## Determination of the biaxial strain in the (0001) plane that gives Zr2Hf2Se5S3 (P3m1) a prescribed volume per atom

For Zr2Hf2Se5S3 (P3m1), the biaxial strain in the (0001) plane is sought at which the volume per atom equals 24.5 Å³, within 0.1 Å³. Calculations with MACE-MPA-0+D3(BJ), carried out in MACE, provide the answer. Only the settings 0, +1, +2 and +3 % are accessible to calculation.

The search begins at +2 %, where the value obtained is 24.1 Å³.

The value obtained so far is too low. Since stretching a crystal usually gives it more volume, the next run is made at +3 %, which gives 24.5 Å³.

The deviation from the target is within the tolerance, and the search ends here.